This section determines which strain along [100] under uniaxial stress brings the density of Co3Ni4Cu (P4mm) to 9.032 g/cm³ within 0.008 g/cm³, using PET-OMat-S in UPET 0.3.1. Calculations are available only at -2, -1, 0, +1 and +2 %.

The initial run is made at -1 % and gives 9.073 g/cm³.

So far the value is too high. It is known that stretching a crystal usually lowers its density. The next run accordingly used 0 % and obtained 9.033 g/cm³. This meets the target 9.032 g/cm³ within the tolerance, and no further run is needed.